The aim is to find the pressure at which CdSiN2 (R3m) has a lattice parameter a of 3.0750 Å, within 0.0050 Å. Method: rSCAN in VASP 6.6.1. The search is limited to 0, 4, 8 and 16 GPa, as runs at other settings are not possible.

First run: 0 GPa, result 3.1311 Å. The current value is too high. It is known that pressure usually shortens the lattice parameters. This points to 4 GPa, and the run there gives 3.1001 Å. The last two results, joined by a straight line, hit the target at about 7.2 GPa. A run at 8 GPa, the nearest setting, gives 3.0721 Å. The result lies within the tolerance, so no further run is needed.